The aim is to find the share of Se replaced by S at which the mean nearest-neighbour distance of Ga2TeSe2 (I4_1md) equals 2.3780 Å to within 0.0040 Å. I use PET-MAD-S 1.6 calculations carried out with UPET. The settings available to me were 0, 25, 50, 75 and 100 %, and I have no results in between.

My first run, at 100 %, gives 2.3518 Å. I began at an extreme of the setting range and obtained a value below the target. That left settings on one side only, and I continued with 50 %, which yielded 2.3897 Å. The last two runs, joined by a straight line, put the target at roughly 65 %. At 75 %, the nearest available setting, I find 2.3708 Å. The search ended without a match. Between the adjacent settings 50 % and 75 %, the result passes through 2.3780 Å, but neither run falls within the tolerance. Of the two, 75 % comes closest with 2.3708 Å. Interpolating linearly, I estimate that the target corresponds to about 65 %.

The table below lists all runs described above, in the order in which I performed them.

| share replaced (%) | mean nearest-neighbour distance (Å) |
|---|---|
| 100 | 2.3518 |
| 50 | 2.3897 |
| 75 | 2.3708 |